For Si2Ge3Sn (P3m1), the biaxial strain in the (11-20) plane is varied until the mean nearest-neighbour distance comes to 2.4542 Å within 0.0020 Å. Method: PET-OMat-S, program: UPET. No settings other than -2.4, -1.6, -0.8 and 0 % can be run.

At 0 %, 2.4680 Å is obtained.

Result so far: too high. It is known that stretching a crystal usually moves its atoms apart. Accordingly, −1.6 % was run next and gave 2.4435 Å.

A straight line through the last two runs reaches the target at about −0.90 %. The nearest available setting, −0.8 %, gives 2.4554 Å.

This falls within the tolerance, so no further settings were tried.

The runs described above are tabulated below in order of execution.

| strain (%) | mean nearest-neighbour distance (Å) |
|---|---|
| 0 | 2.4680 |
| −1.6 | 2.4435 |
| −0.8 | 2.4554 |